At what strain along [001] under uniaxial stress does the volume per atom of CoCu2SnS4 (Fmm2) come to 18.831 Å³, to within 0.007 Å³? I looked for it with PBEsol, run in GPAW. The settings available to me are 0, +1, +2 and +3 %, and nothing in between.

Starting at +2 %, I got 18.784 Å³. The current value is too low. The relevant fact here is that stretching a crystal usually gives it more volume. Following it, the next setting is +3 %. That run gives 18.828 Å³. This one is within the tolerance. The search is finished.